**The Young's modulus across crystals of two elements and how to hit a target**

Using LAMMPS with MEAM, we calculate the Young's modulus of 13 crystals of two elements one at a time until one comes within 3 GPa of 26 GPa. For reference, the following table lists the volume per atom of each candidate, taken from earlier calculations.

```
candidate,structure,volume per atom (Å³)
FeNi2,I4/mmm,11.3
CoCu3,C2/c,11.8
Ni6Pd,R-3,11.6
LiMg2,P-6m2,21.7
FeNi4,C2/m,11.2
Ni5Pd,C2/m,11.7
AlN,NiAs type,9.0
AlNi,CsCl type,11.9
MnCo3,P-6m2,11.3
Ni3Pd4,R-3m,13.4
Cr5Co,Cmmm,11.6
NiPd,P4mm,13.0
FeCo8,I4/mmm,11.2
```

Earlier work on crystals of two elements suggests a helpful rule for them: where the volume per atom is larger, the Young's modulus is mostly lower. This guides the choice. Our first calculation, for AlN, yields 364 GPa. Since the result is above the target, the next candidate should have a larger volume per atom. We pick LiMg2 (21.7 Å³), which gives 25 GPa. This crystal fits the target of 26 GPa, which ends the search.